For Ti2TaAl3Co6 (Pmm2), the biaxial strain in the (001) plane is varied until the density equals 7.615 g/cm³ within 0.004 g/cm³. Each run is a MACE-MPA-0 calculation in MACE. The accessible settings are limited to 0, +0.5, +1 and +1.5 %.

The search starts at +0.5 %, which gives 7.674 g/cm³. Status: too high. Because stretching a crystal usually lowers its density, the search moves to +1 %, which yields 7.644 g/cm³. From a straight line through the two latest results, the target falls at roughly +1.48 %. The closest available setting is +1.5 %. It yields 7.616 g/cm³. This satisfies the tolerance, so no further runs are needed. Total: three runs.